Using SevenNet 0.13.0 with SevenNet-0, the formation energy is calculated for one of 14 crystals that contain selenium after another, until one comes within 0.05 eV/atom of −0.30 eV/atom.

The table below gives the known mean atomic mass for each candidate.

| candidate | mean atomic mass (u) |
|---|---|
| Pb7Se3S4 (R-3m) | 130 |
| Cd3SeO2 (P-3m1) | 75 |
| Cd7HgSe8 (Cm) | 101 |
| Nb2Se5 (I4/mmm) | 83 |
| Sr2Zr2Se3O3 (Pmmm) | 64 |
| NaY3TeSeS3 (P-6) | 66 |
| Cd4TeSe3 (P3m1) | 102 |
| Ga2CuAgSe4 (I-4) | 78 |
| PdSe2 (Pa-3) | 88 |
| Cs4GaB3Se12 (P1) | 79 |
| Hg2SeS (P3m1) | 128 |
| Ge4Te3Se (Pm-3m) | 94 |
| Al2CdTe2Se2 (C2) | 83 |
| Hg6SeS5 (P3m1) | 120 |

As a guide, earlier results show that crystals that contain selenium with a higher mean atomic mass mostly have a higher formation energy.

The first candidate is Nb2Se5, and its formation energy comes out as −0.38 eV/atom. To bring the value up, a crystal with a higher mean atomic mass is needed. PdSe2, with a mean atomic mass of 88 u, gives −0.28 eV/atom. That matches −0.30 eV/atom within the tolerance, so this crystal is the one sought, found after two runs.